Picking one of the crystals of space group C2/c that contain nitrogen by its minimum direct gap

The question was which of 8 crystals of space group C2/c that contain nitrogen had a minimum direct gap of 2.472 eV, within 0.070 eV. We calculated the minimum direct gap one candidate at a time, with PBE in Quantum ESPRESSO 7.5.

For each candidate, the mean atomic mass was known in advance. The table gives it.

| candidate | mean atomic mass (u) |
|---|---|
| Mg3Al2N4 | 20 |
| Ca3Al2N4 | 26 |
| Ca3Sc2N4 | 30 |
| Mg3In2N4 | 40 |
| Ca3In2N4 | 45 |
| Ca3Ga2N4 | 35 |
| Mg3Ga2N4 | 30 |
| Mg3Sc2N4 | 24 |

Earlier results for crystals of space group C2/c that contain nitrogen showed a pattern. Those with a higher mean atomic mass mostly had a smaller minimum direct gap. This guided the choice.

A first calculation on Ca3In2N4 gave a minimum direct gap of 0.837 eV.

Too low. The next candidate needed a lower mean atomic mass. Ca3Sc2N4 had 30 u and gave 2.433 eV.

That was within the tolerance, so this crystal was the one sought. No more crystals were tried.